To find the strain along [100] under uniaxial stress at which Sr2TiMnO6 (P4/mmm) had a volume per atom of 11.08 Å³, within 0.01 Å³, a series of LDA calculations was run in VASP. Runs were possible at -1, 0, +1 and +2 % and at no intermediate or further settings.

The search began at 0 %, which gave 11.02 Å³.
At this stage the result was too low. It is known that stretching a crystal usually gives it more volume, so the search moved to +1 %. There the value was 11.07 Å³.
Since this fell within the tolerance, the search stopped after two runs.